Target for this search: a product of resistivity and mean free path of 19.3 ×10⁻¹⁶ Ω m², within 0.2 ×10⁻¹⁶ Ω m², among 11 crystals that contain palladium. Candidates are calculated in turn with PBE in VASP. Each candidate's volume per atom, taken from earlier calculations, appears in the following table.

```
candidate   structure  volume per atom (Å³)
Mn2CoPd         P-6m2                  13.9
MnPd        NiAs type                  15.3
LiPd2Ge       Heusler                  14.1
AgPd             Pmmm                  16.5
LaPd3      Cu3Au type                  18.9
TaPd           P4/nmm                  16.7
AuPd3      Cu3Au type                  15.9
CoNiPd           P3m1                  12.6
PdSiGe         P4/nmm                  16.8
AgPd           P4/mmm                  16.4
ScInPd2       Heusler                  17.9
```

For crystals that contain palladium, earlier results indicate that product of resistivity and mean free path is mostly larger where volume per atom is larger. The search uses this to pick candidates. The first candidate is AuPd3, with a product of resistivity and mean free path of 7.0 ×10⁻¹⁶ Ω m². The value lies below the target. A candidate with a larger volume per atom is needed. LaPd3, at 18.9 Å³, gives 19.2 ×10⁻¹⁶ Ω m². With this result the crystal that was looked for has been found.